Which of 11 crystals that contain aluminium has a volume per atom of 29.212 Å³, within 0.600 Å³? We calculate the volume per atom for one candidate at a time, using PET-MAD-S 1.6 in UPET.

We start from what is known. The following table lists the mean atomic mass of each candidate.

```
candidate          mean atomic mass (u)
TaAlO4 (I-4m2)                     45.3
AlGa5As4P2 (Pmm2)                  61.4
Al2CuRh (P3m1)                     55.1
TiAlMoC (P-3m1)                    45.7
Al3CoNi2 (P4/mmm)                  42.9
AlIn3As4 (Cm)                      83.9
YSc3Al2N6 (Cm)                     30.1
AlGa3Sb4 (P3m1)                    90.4
ScAlGaInS6 (Cm)                    44.9
AlCuAg4 (Pm)                       87.0
Al3B5As8 (Cm)                      45.9
```

Earlier results for crystals that contain aluminium show that those with a higher mean atomic mass mostly have a larger volume per atom. We use this to guide the choice.

1. The first candidate is TaAlO4, which gives 11.383 Å³.
2. The result falls short of the target. So we look for a higher mean atomic mass and take AlGa3Sb4, with 90.4 u. Its result is 29.072 Å³.

That value is near enough to the target, and we stop here with this crystal.